### Zn5SeS4 (I-4m2): reaching a target density by varying the biaxial strain in the (001) plane

Question: at which biaxial strain in the (001) plane does the density of Zn5SeS4 (I-4m2) reach 4.25 g/cm³, within 0.01 g/cm³? Calculations with PET-OMat-S in UPET answer it. Runs are available only at -2.4, -1.2, 0, +1.2 and +2.4 %.

At +2.4 %, the first run gives 4.17 g/cm³.

The value so far is too low. Since stretching a crystal usually lowers its density, the next setting is 0 %. It gives 4.25 g/cm³.

This meets the target of 4.25 g/cm³. No further runs.